Which of 12 crystals of space group Cmc2_1 has a mean nearest-neighbour distance of 1.672 Å, to within 0.020 Å? Calculations with PET-OMAD-S in UPET 0.3.1, one candidate at a time, answer this. Below, each candidate is listed with its known mean atomic mass.

| candidate | mean atomic mass (u) |
|---|---|
| ZrHf2AlN | 97.8 |
| Ga2BP3 | 40.5 |
| Ga2O3 | 37.5 |
| Ga2InN3 | 49.4 |
| GePb3C2 | 119.7 |
| Ga2InAs3 | 79.8 |
| HfSi2C3 | 45.1 |
| AlIn2N3 | 49.8 |
| Mg2ZnSe2S | 50.7 |
| MoAsP | 67.3 |
| In3P2N | 70.1 |
| Si2N2O | 20.0 |

The choice is guided by earlier results for crystals of space group Cmc2_1, in which candidates with a higher mean atomic mass mostly have a larger mean nearest-neighbour distance. The first candidate is MoAsP, and its mean nearest-neighbour distance comes out as 2.362 Å. This is above the target, so we move to a crystal with a lower mean atomic mass, namely Si2N2O (20.0 u), which gives 1.671 Å. This is the crystal we were looking for, so the search ends here.